The question is which of 10 crystals that contain niobium has a formation energy of -1.463 eV/atom, within 0.100 eV/atom. The formation energy is calculated with PBEsol in VASP 6.6.1, one candidate at a time.

For each candidate, the volume per atom was calculated earlier. The table below collects these values.

\begin{tabular}{lrr}
\hline
candidate & structure & volume per atom (Å³) \\
\hline
Na2NbNO6 & R32 & 14.336 \\
TiTa4NbC6 & P3m1 & 10.812 \\
Hf3Nb2O10 & I4/mmm & 10.364 \\
TiNbW2Si4 & Pmm2 & 14.716 \\
TaNb2VS10 & Cm & 23.066 \\
TiNbO4 & P2\_1/c & 11.063 \\
Rb2TaNbO6 & Fm-3m & 13.060 \\
Nb2CuRu & P4/mmm & 15.136 \\
ScNbS4 & I-4 & 26.640 \\
Hf2NbGeO8 & C2/m & 10.244 \\
\hline
\end{tabular}

For crystals that contain niobium, earlier results link the volume per atom to the formation energy. A larger volume per atom mostly means a higher formation energy. Candidates are chosen accordingly.

1. Hf3Nb2O10 is calculated first. It gives -3.141 eV/atom.
2. Since the value is too low, Nb2CuRu follows. Its volume per atom of 15.136 Å³ is larger. The calculation gives -0.011 eV/atom.
3. A straight line through the last two results puts the target at a volume per atom of about 12.922 Å³. Among those left, Rb2TaNbO6 comes nearest, at 13.060 Å³. It gives -2.625 eV/atom.
4. Linear estimate: volume per atom of about 13.983 Å³. Nearest remaining candidate: Na2NbNO6, at 14.336 Å³. Result: -1.428 eV/atom.

This crystal is the one sought. The search ends after four runs.